Adjusting biaxial strain in the (11-20) plane to reach a chosen strain normal to the plane in Ni3Au3Sn2 (R-3m)

The question was at which biaxial strain in the (11-20) plane the strain normal to the plane of Ni3Au3Sn2 (R-3m) came to 1.09 %, within 0.20 %. This was answered by PBEsol calculations in the unnamed code. We could run the calculations at -1.5, -0.75, +0.75 and +1.5 %, and at no other settings.

The series began at +0.75 %, with a result of −1.11 %. The value so far was too low. Since a crystal that is stretched in a plane usually gets thinner across it, the next run used −1.5 %, on the side this pointed to, and gave 2.13 %.

A linear estimate placed the target at about −0.78 %. The run was made at −0.75 % instead, as the nearest possible setting, and gave 1.07 %. The result lay within the tolerance, so the search stopped there.

All runs described above are listed below in the order they were made.

```
strain (%)	normal strain (%)
0.75	-1.11
-1.5	2.13
-0.75	1.07
```